# Tuning the lattice parameter a of ScVSi2 (Pmma) by pressure

Target: lattice parameter a of ScVSi2 (Pmma) at 4.079 Å ± 0.007 Å. Variable: pressure. Method PBE, program VASP. Runs are available only at 0, 2.5, 5 and 7.5 GPa.

First run at 5 GPa gives 4.097 Å.
The result is too high, and pressure usually shortens the lattice parameters. That points to 7.5 GPa, which was run next and gives 4.064 Å.
Result: no setting qualifies. Closest is 7.5 GPa with 4.064 Å. The target of 4.079 Å lies between the values for 5 GPa and 7.5 GPa, two neighbouring settings, and interpolating linearly between them places it at about 6.4 GPa.